Which pressure gives ZrHf3O8 (R-3m) a volume per atom of 10.30 Å³, within 0.03 Å³? To find out, we calculate the volume per atom with MACE-MPA-0+D3(BJ) in MACE at several settings. We can carry out runs at 0, 5, 10 and 15 GPa and at no other settings.

The first run, at 10 GPa, gives 10.47 Å³.
So far the value is too high. Physics gives a clear hint here: pressure lowers the volume per atom. Following that hint, we move to 15 GPa and obtain 10.30 Å³.
This result lies within the tolerance, which completes the search.